Which of these 10 crystals of space group P-4m2 that contain tellurium has a bulk modulus of 84.69 GPa, within 2.00 GPa? We calculate the bulk modulus one candidate at a time with PET-OMat-S in UPET.

From previous calculations we know the formation energy for every candidate. Here they are:

| candidate | formation energy (eV/atom) |
|---|---|
| MnHgTe2 | -0.141 |
| CuAsTe2 | 0.070 |
| Li12MoTeN8 | -0.598 |
| Zn4TeSeS2 | -0.666 |
| ZrHfAlAsTe2 | -0.766 |
| MgZnTe2 | -0.664 |
| In3AgAs2Te2 | -0.259 |
| Zn2TeS | -0.587 |
| Li2CrTe2 | -0.549 |
| HgZnTe2 | -0.306 |

Earlier results for crystals of space group P-4m2 that contain tellurium show that those with a higher formation energy mostly have a lower bulk modulus. We use this to guide the choice.

1. The search opens with Zn2TeS. Its bulk modulus is 51.60 GPa.
2. Since we fell short, the next candidate is ZrHfAlAsTe2, whose formation energy is lower at -0.766 eV/atom. It comes out at 83.91 GPa.

With that, we have found the crystal we wanted, and no further candidates need checking.